## Identifying, among crystals that contain magnesium, a crystal with the required minimum direct gap

The question is which of 8 crystals that contain magnesium has a minimum direct gap of 0.47 eV, to within 0.10 eV. The minimum direct gap is calculated for one candidate at a time with VASP 6.6.1 at the optB88-vdW level. From earlier work, the formation energy is available for each of the candidates, and is collected in the following table.

| candidate | formation energy (eV/atom) |
|---|---|
| MgSb2O6 (C2/m) | −1.812 |
| MgP2O6 (C2/m) | −2.369 |
| MgCu2SiSe2S2 (Fmm2) | −0.702 |
| Mg4TeSe3 (P-43m) | −1.242 |
| LiMgBi (half-Heusler) | −0.482 |
| MgBe2P2 (P-3m1) | −0.576 |
| MgAs2O6 (C2/m) | −1.633 |
| MgTiO3 (R3c) | −3.285 |

Among crystals that contain magnesium, a higher formation energy has generally gone together with a smaller minimum direct gap in earlier results. The search makes use of this.

Starting with MgTiO3, one obtains a minimum direct gap of 3.49 eV. The value lies above the target, and Mg4TeSe3, whose formation energy of −1.242 eV/atom is higher, is tried next. The result is 2.13 eV. This is too high, so a crystal with a higher formation energy is taken next: LiMgBi, whose formation energy is −0.482 eV/atom. It gives 0.51 eV. The target of 0.47 eV is matched to within the tolerance, and the search among the crystals stops here.